Calculations with PBE0@PBE in GPAW seek the strain along [0001] under uniaxial stress at which the band gap of SiO2 (P3_121) equals 8.459 eV, within 0.004 eV. Before the calculations, all structures were relaxed with PBEsol. The possible settings are -2, -1, 0, +1 and +2 %. Values between them were not calculated.

The first run, at 0 %, gives 8.441 eV. The result is too low. A second run at +1 % shows the direction. It gives 8.419 eV. The last two runs define a straight line. It meets the target at about -0.8 %. The next run is at -1 %, the nearest setting. The result is 8.458 eV. This is close enough to the target. The search took three runs in all.